We want the biaxial strain in the (0001) plane that brings the minimum optical phonon frequency of MgZnO2 (R3m) to 116 cm⁻¹, give or take 1 cm⁻¹. Calculations with r2SCAN, run in the unnamed code, are used to find it. We can run at -1.2, 0, +1.2 and +2.4 % and at no other settings.

Starting at 0 %, the result is 121 cm⁻¹. Too high so far. A second run at +1.2 % is needed to see which way to move. Result: 125 cm⁻¹. Drawing a straight line through the last two points puts the target near −1.5 %. We run the nearest available setting, −1.2 %, and get 116 cm⁻¹. That is within the tolerance of the target, so the search stops here after three runs.